At which share of S replaced by Te does the band gap of Ga2In2Se3S (P3m1) come to 0.557 eV, within 0.030 eV? I used PBE+D3(BJ) calculations in VASP to find out. Calculations are possible at 0, 33.3, 66.7 and 100 % only, and at no other setting.

My first run was at 100 %, and the result is 0.000 eV.

At the extreme setting used first, the result was too low. I therefore turned to the remaining side and ran 33.3 %, which gives 0.537 eV. The result meets the target of 0.557 eV within the tolerance, so the search ends after two runs.